**Which of the films with (100) faces has the wanted ionisation energy**

Goal: an ionisation energy of 5.63 eV, to within 0.10 eV. The candidates are 11 films with (100) faces. LDA calculations in Quantum ESPRESSO are run for one at a time. All structures come from an earlier relaxation with PBEsol.

Below is the band gap of each candidate, taken from earlier calculations.

| candidate | crystal structure | film | band gap (eV) |
|---|---|---|---|
| GaInO3(100) | C2/m | 12.7 Å | 1.759 |
| GaIn4As4P(100) | I-4m2 | 8.4 Å | 0.780 |
| Al2O3(100) | C2/m | 22.9 Å | 4.306 |
| HfO2(100) | rutile | 9.6 Å | 4.161 |
| SiO2(100) | rutile | 18.9 Å | 4.499 |
| Al5As3P2(100) | I-4m2 | 7.9 Å | 1.081 |
| ZrO2(100) | P4_2/nmc | 9.0 Å | 2.993 |
| YTaO4(100) | P2_1 | 15.3 Å | 2.820 |
| SiGeSn(100) | C2/m | 18.6 Å, H-capped | 0.179 |
| Hf5Se2O8(100) | – | 12 Å, Se at the surface | 0.236 |
| Zr3S2O4(100) | – | 8 Å, S at the surface | 1.254 |

The choice is guided by earlier results. In films with (100) faces, a larger band gap mostly comes with a higher ionisation energy.

Candidate one is GaIn4As4P(100). Its calculated ionisation energy is 5.10 eV.

That is too low. So a crystal with a larger band gap comes next: Zr3S2O4(100), whose band gap is 1.254 eV. It gives 6.74 eV.

Linear estimate: band gap near 0.933 eV. Of the remaining crystals, Al5As3P2(100) is closest (1.081 eV). The calculation gives 5.65 eV.

Close enough. This is the crystal with a result near 5.63 eV, and no more candidates are needed.